**Screening crystals of three elements for a target minimum direct gap**

The search covers 9 crystals of three elements. The target is a minimum direct gap of 5.93 eV with a tolerance of 0.20 eV, and each candidate is calculated singly with HSE06@PBE in GPAW 26.7.0. All calculations start from structures that had been relaxed with PBEsol.

For each candidate the mean atomic mass is known in advance, as listed below.

\begin{tabular}{lrr}
\hline
candidate & structure & mean atomic mass (u) \\
\hline
ZrSi2N4 & P2\_1/m & 29 \\
Mg3ZnO4 & P-6m2 & 25 \\
Mg3ZnO4 & Pmmm & 25 \\
BaLiP & P-62m & 58 \\
Si2Ge3Sn & C222 & 65 \\
CaZrO3 & cubic perovskite & 36 \\
InAlSb2 & P-4m2 & 96 \\
Si3GeO8 & Cmmm & 24 \\
NbBO4 & I4\_1/amd & 28 \\
\hline
\end{tabular}

Among crystals of three elements, a higher mean atomic mass mostly goes with a smaller value of the minimum direct gap, according to earlier results. The search uses this relation.

Mg3ZnO4 (P-6m2) is calculated first. The result is 4.44 eV. The value falls short of the target, so the search moves to a lower mean atomic mass. The next candidate, Si3GeO8, has 24 u. It yields 5.93 eV. This crystal is therefore the one sought, and the search ends.